We seek the pressure at which Ni3Pt (P2/m) attains a lattice parameter a of 2.5736 Å to within 0.0020 Å, determining it through PBE calculations in VASP. Only the settings 0, 4, 8 and 12 GPa are accessible to the calculations, which restricts the comparison to these points.

Starting at 0 GPa, one obtains 2.5910 Å.

The result so far was too high, and since pressure usually shortens the lattice parameters, the next run used 4 GPa, which gave 2.5746 Å. This lies within the tolerance, and the search ended there.